### Search over the biaxial strain in the (0001) plane for a target mean nearest-neighbour distance of SiC (wurtzite)

The question addressed here was at which biaxial strain in the (0001) plane the mean nearest-neighbour distance of SiC (wurtzite) would equal 1.894 Å to within 0.002 Å. It was answered with rSCAN calculations in GPAW. The grid of settings comprised -1.5, -0.75, 0, +0.75 and +1.5 % only.

The initial setting was 0 %, giving 1.884 Å.

The result was too low. It is known that stretching a crystal usually moves its atoms apart. The search therefore moved to +0.75 %, and this run gave 1.895 Å.

This agreed with the target of 1.894 Å within the tolerance, and no more runs were needed after two runs.